**Dependence of the mean nearest-neighbour distance of TiO2 (Pbca) on biaxial strain in the (010) plane**

Calculations with rigid-ion Morse in LAMMPS 22 Jul 2025 are used to find the biaxial strain in the (010) plane at which TiO2 (Pbca) attains a mean nearest-neighbour distance of 1.908 Å, to within 0.001 Å. Calculations are available only at the settings -0.8, 0, +0.8 and +1.6 %.

A first calculation at 0 % yields 1.916 Å.

Physical reasoning fixes the next step. The present value is too high, and stretching a crystal usually moves its atoms apart, so the search continues with −0.8 %, giving 1.908 Å.

The target of 1.908 Å is thereby met within the tolerance, and the search ends after two runs.